Which of 12 arsenic-doped crystals has a substitution energy of 2.202 eV, within 0.200 eV? The substitution energy is calculated with SevenNet-0 in SevenNet, one candidate at a time. Earlier calculations provide the change in volume per atom for every candidate, as listed in the table.

| candidate | crystal structure | defect | change in volume (%) |
|---|---|---|---|
| Si3Sn | P-4m2 | As-doped, cell of 32 atoms | -1.2 |
| NbPO5 | P4/nmm | As-doped, cell of 28 atoms | 2.0 |
| BaAl2Se2S2 | Cccm | As-doped, cell of 28 atoms | 1.2 |
| ZrGeO4 | F222 | As-doped, +1.5% biaxial strain in the (110) plane, cell of 30 atoms | 5.2 |
| Ga3AlN4 | P3m1 | As-doped, cell of 32 atoms | 5.4 |
| CdAg2SnSe2S2 | Fmm2 | As-doped, cell of 32 atoms | 0.7 |
| PdSi | P2_13 | As-doped, cell of 32 atoms | 1.0 |
| CoNiRuGe6 | P3m1 | As-doped, cell of 36 atoms | -0.9 |
| SiGe | zinc blende | As-doped, cell of 32 atoms | 0.0 |
| CaPd2Ge2 | I4/mmm | As-doped, cell of 25 atoms | 0.1 |
| TiO2 | I4_1/amd | As-doped, cell of 30 atoms | 4.5 |
| Si7Ge | Cm | As-doped, cell of 32 atoms | -0.2 |

For arsenic-doped crystals, earlier results indicate that the change in volume per atom and the substitution energy tend to rise together: a larger change in volume per atom mostly means a higher substitution energy. The choice of candidates follows this. Starting with As-doped SiGe, the calculation gives 0.034 eV. The result is too low. Turning to a larger change in volume per atom, the next candidate is As-doped NbPO5 (2.0 %), which gives 4.113 eV. According to a straight line through the last two results, a change in volume per atom of about 1.1 % should meet the target. The closest of the remaining crystals is As-doped BaAl2Se2S2, with 1.2 %, which gives 2.147 eV. The search ends here, as this crystal is the one that was looked for.